## Screening crystals that contain tantalum for a target formation energy

Here is how I searched 14 crystals that contain tantalum for a formation energy of -2.903 eV/atom, within 0.100 eV/atom. The runs used PBEsol in the unnamed plane-wave code, one candidate at a time. From earlier calculations, the candidates have the following mean nearest-neighbour distances.

```
candidate          mean nearest-neighbour distance (Å)
HfTa3C4 (Pmmm)                                    2.22
Hf3TaN4 (P4/mmm)                                  2.22
YTaO4 (P4/nbm)                                    1.97
Ta2NbC3 (C2/m)                                    2.21
Ta3NbO10 (Pm)                                     1.89
TaB2 (P6_3/mmc)                                   1.95
Ti3TaMn4 (Fmmm)                                   2.56
Zr2TaSi2 (P4/mbm)                                 2.58
Sc2TaN3O (Immm)                                   1.94
Ta3Mo5 (Im-3m)                                    2.75
TaNbMoC2 (R3m)                                    2.15
Ta2ZnCdO7 (Imma)                                  2.02
Ti5TaO10 (Amm2)                                   1.93
ZrTaN2 (P-6m2)                                    2.21
```

Earlier results for crystals that contain tantalum show that those with a larger mean nearest-neighbour distance mostly have a higher formation energy. I used that to pick the next candidate.

Zr2TaSi2 came first, with a result of -0.906 eV/atom. Too high. Next was Ta2ZnCdO7, with a smaller mean nearest-neighbour distance of 2.02 Å. The result was -2.243 eV/atom. The result was above the target. So I went to a smaller mean nearest-neighbour distance and chose Ta3NbO10 (1.89 Å). That gave -2.832 eV/atom. This one fits, so I stopped here.